Which of 9 crystals that contain bromine has an effective hole mass of 0.9 mₑ, within 0.1 mₑ? Candidates are calculated one at a time with LDA in GPAW. The band gap of each candidate is known from earlier calculations. The values are listed below.

| candidate | structure | band gap (eV) |
|---|---|---|
| MgSn2I3Br3 | P-31m | 1.353 |
| Cs2AgBiBr6 | Fm-3m | 0.918 |
| LiScBr4 | Cmmm | 1.923 |
| Ca4SiIBr3 | P-43m | 0.376 |
| Ca2AsBr | R-3m | 1.121 |
| Ca4SiI3Br | P-43m | 0.534 |
| BaBrF | P4/nmm | 4.560 |
| TlBr | CsCl type | 1.306 |
| CsPb2Br5 | I4/mcm | 2.834 |

We rely on a trend found in earlier results for crystals that contain bromine. A larger band gap there mostly comes with a larger effective hole mass. This trend informs which candidate to try.

Candidate 1 is Ca4SiIBr3. Its effective hole mass is 0.4 mₑ.

This result is too low, so the next candidate should have a larger band gap. It is LiScBr4, with a band gap of 1.923 eV, and gives 1.2 mₑ.

A linear estimate from the last two results places the target near a band gap of 1.343 eV. The closest remaining candidate is MgSn2I3Br3, at 1.353 eV, which gives 0.5 mₑ.

By the search rule and the results so far, the wanted crystal should have a band gap from 1.353 eV to 1.923 eV. Among the untried candidates, none has a band gap in this range. The search therefore ends here. The closest result is 1.2 mₑ, obtained for LiScBr4.